We seek the share of Ni replaced by Pt for which the calculated lattice parameter a of NiSiGe (P4/mmm) equals 4.029 Å within 0.020 Å. All runs use r2SCAN in the unnamed code. Only the settings 0, 25, 62.5, 75 and 100 % can be computed.

Starting at 100 %, the calculation gives 4.183 Å. An extreme setting was used first, and the value it produced is above the target. Because no setting lies further out, the search proceeds inward to 62.5 %, which gives 4.062 Å. The change was in the right direction but too small. Going on to 25 % gives 3.973 Å. The target of 4.029 Å falls between the results of two adjacent settings, 25 % and 62.5 %. Both miss the tolerance. The nearer result belongs to 62.5 % and is 4.062 Å. On a straight line between the two results, the target is reached at about 49 %.